Search among 11 crystals of space group P4mm that contain platinum for a density of states near the Fermi level of 0.880 states/eV per atom, within 0.040 states/eV per atom. Each density of states near the Fermi level is calculated separately, with PBEsol in VASP. Below is the volume per atom for each candidate, taken from earlier calculations.

```
candidate	volume per atom (Å³)
Co3Ni3Pt2	11.68
FeNi3Pt4	13.02
Al3CoNiPt	12.43
Co2Ni2Pt3Ru	12.56
Al3NiCuPt	13.00
Fe3NiPt	12.00
MnFe6PdPt2	12.31
NbCuPtRu	14.41
Al3PtRhRu	13.47
Al3CuPtRh	13.48
Pt2SiGe	15.04
```

The choice rests on earlier results for crystals of space group P4mm that contain platinum. In these, the density of states near the Fermi level mostly falls as the volume per atom rises.

For Al3CoNiPt, the first candidate, the calculation gives 0.476 states/eV per atom. Too low. Next comes a crystal with a smaller volume per atom, Co3Ni3Pt2 (11.68 Å³). Result: 1.161 states/eV per atom. A straight line through the last two results puts the target at a volume per atom of about 11.99 Å³. Of the candidates left, Fe3NiPt comes nearest, at 12.00 Å³. It gives 0.866 states/eV per atom. This crystal matches the target 0.880 states/eV per atom. The search stops after three runs.